**Search over strain along [001] under uniaxial stress for a target minimum direct gap of Al2InBN4 (P-42m)**

To find the strain along [001] under uniaxial stress giving Al2InBN4 (P-42m) a minimum direct gap of 3.44 eV (tolerance 0.01 eV), a series of GLLB-SC calculations was run in GPAW. All calculations used geometries relaxed beforehand with PBEsol. Runs are limited to -2, -1, 0, +1 and +2 %.

A first calculation at +2 % yields 3.48 eV. Starting from an end setting gave a result that is too high. The search therefore proceeds in the one direction left open, to 0 %, where the result is 3.40 eV. A linear estimate from the last two points puts the target near +1.0 %. The run at +1 %, the closest available setting, gives 3.44 eV. The result is within the tolerance, so no further runs are needed. Total: three runs.